Finding the thickness of a film with (100) faces that gives GaInAs2 (Pmn2_1) the right band gap

The aim here is to find the thickness of a film with (100) faces at which the band gap of GaInAs2 (Pmn2_1) reaches 1.60 eV, within 0.05 eV. Calculations with r2SCAN in VASP 6.6.1 provide the answer. Because runs can only be performed at 4.1, 8.3, 12.4 and 16.5 Å, the question comes down to choosing among these settings.

The first run, at 12.4 Å, gives 1.25 eV. Too low, then. With just one result there is no telling which way to turn, so the search tries 16.5 Å next and obtains 1.03 eV.

That moved away from the target, so the search turns around and tries 8.3 Å on the other side, obtaining 1.60 eV. At 8.3 Å, with 1.60 eV, the target is reached after three runs.